### Target maximum zone-centre phonon frequency without LO shift among crystals of space group P3m1

The aim is to find, among 11 crystals of space group P3m1, a crystal whose maximum zone-centre phonon frequency without LO shift is 792.61 cm⁻¹ within 20.00 cm⁻¹. Each candidate is calculated in turn with r2SCAN in the unnamed plane-wave code. Earlier calculations provide the mean nearest-neighbour distance for every candidate. The following table collects these values.

```
candidate   mean nearest-neighbour distance (Å)
TaWMoP3                                  2.4693
Al3Ga2InP6                               2.3838
SiSnC2                                   1.9537
WSi3C4                                   1.9034
Al5GaP3N3                                2.0336
AlGaIn4P6                                2.4587
Si5Ge                                    2.3619
AlGaInN3                                 1.9481
Si4GeC5                                  1.8936
ZnCd3S4                                  2.4635
TaNbMo                                   2.7652
```

For crystals of space group P3m1, earlier results link the mean nearest-neighbour distance to the maximum zone-centre phonon frequency without LO shift. Those with a larger mean nearest-neighbour distance mostly have a lower maximum zone-centre phonon frequency without LO shift. The search makes use of this trend. The first candidate is Si4GeC5, with a maximum zone-centre phonon frequency without LO shift of 931.74 cm⁻¹. The value lies above the target. The next choice is Al5GaP3N3, with a larger mean nearest-neighbour distance of 2.0336 Å. It gives 769.05 cm⁻¹. A straight line through the last two results puts the target at a mean nearest-neighbour distance of about 2.0133 Å. Of the remaining candidates, SiSnC2 comes nearest, with 1.9537 Å. It gives 805.53 cm⁻¹. This value is within the tolerance. The search ends with this crystal, after three runs.